## Searching among films that contain cadmium for a prescribed ionisation energy

Which of 15 films that contain cadmium has an ionisation energy of 6.048 eV, within 0.040 eV, is examined here with LDA in VASP 6.6.1, the ionisation energy being calculated for one candidate at a time. Earlier calculations provide the mean nearest-neighbour distance for each candidate, as summarized below.

```
candidate,crystal structure,film,mean nearest-neighbour distance (Å)
MgCd3O4(110),–,"14 Å, Mg at the surface",2.0707
Zn4CdSe5(100),I-4m2,4.0 Å,2.3640
ZnCdHgS3(010),Imm2,7.9 Å,2.3638
MgCd2Sn3O9(0001),–,"15 Å, Mg at the surface",2.0375
MgZn2CdO4(11-20),P3m1,4.9 Å,1.9114
CdSb(010),Pbca,12.2 Å,2.7620
ZnCd2Sn3O9(0001),–,"15 Å, Zn at the surface",2.0287
Mg4CdO5(010),Immm,4.3 Å,2.1029
Zn3Cd2Se2S3(11-20),R3m,5.9 Å,2.3476
ZnCd2Hg3Te6(010),Cm,6.7 Å,2.6888
BaCdTe2(110),–,"10 Å, Cd at the surface",3.0355
CdTe(110),zinc blende,9.1 Å,2.7411
CdO(110),zinc blende,14.2 Å,2.1373
CdHgTeS(11-20),P3m1,6.5 Å,2.5308
CdHgAsI(11-20),R3m,6.7 Å,2.6020
```

Earlier results indicate that, within films that contain cadmium, the ionisation energy mostly falls as the mean nearest-neighbour distance rises: those with a larger mean nearest-neighbour distance have a lower ionisation energy. The search was directed on this basis. A value of 5.741 eV is found for the first candidate, CdHgTeS(11-20). The value is too low, and ZnCdHgS3(010), having a smaller mean nearest-neighbour distance of 2.3638 Å, is therefore examined. It gives 5.892 eV. A linear estimate from the two most recent results suggests a mean nearest-neighbour distance of roughly 2.1913 Å. The closest candidate left is CdO(110), at 2.1373 Å, which yields 6.057 eV. The target of 6.048 eV is reached within the tolerance, and the search was completed after three runs with this crystal.